The 13 crystals of four elements considered here are calculated one at a time with PBEsol+DMFT in w2dynamics 1.1.5 on the bands of Quantum ESPRESSO 7.5, until one gives a maximum instantaneous d-shell moment of 1.691 μB within 0.090 μB. Before these calculations, the structures were relaxed with r2SCAN. The DMFT results are for the paramagnetic state at 600 K. The maximum lasting d-shell moment of each candidate is known from earlier calculations and is listed below.

| candidate | structure | max. lasting moment of a d shell (μB) |
|---|---|---|
| SrLaFe2O5 | P4/mmm | 4.3 |
| TiTa2AlC2 | P6_3/mmc | 0.0 |
| ZrTaVN3 | P-6 | 0.2 |
| ZnCd2Co6Si3 | Cmmm | 0.2 |
| TaNbH2O6 | R3 | 0.0 |
| FeCoRuGe | F-43m | 2.7 |
| KNaMnCl6 | P312 | 3.2 |
| FeCu3Se2S2 | Cmm2 | 2.3 |
| Co3IrSi3Ge | R3 | 0.1 |
| Ti2Pd3MoGe3 | Amm2 | 0.3 |
| Mn2AlCo4Ge | P4/mmm | 3.4 |
| TaAlMoC | P-6m2 | 0.1 |
| Al5Co2NiIr2 | P2/m | 0.2 |

For crystals of four elements, earlier calculations indicate that the maximum instantaneous d-shell moment is mostly larger where the maximum lasting d-shell moment is larger. The selection of candidates follows this trend.

Starting with TiTa2AlC2, one obtains 1.519 μB. The result falls short of the target. The next candidate is therefore Ti2Pd3MoGe3, whose maximum lasting d-shell moment is larger at 0.3 μB, and it yields 1.843 μB. The value lies above the target, so Co3IrSi3Ge, whose maximum lasting d-shell moment of 0.1 μB is smaller, is calculated next, giving 1.334 μB. With the result below the target, ZrTaVN3 follows, having a maximum lasting d-shell moment of 0.2 μB, which is larger. Its result is 1.716 μB. As the value meets the target of 1.691 μB within the tolerance, the search ends with this crystal.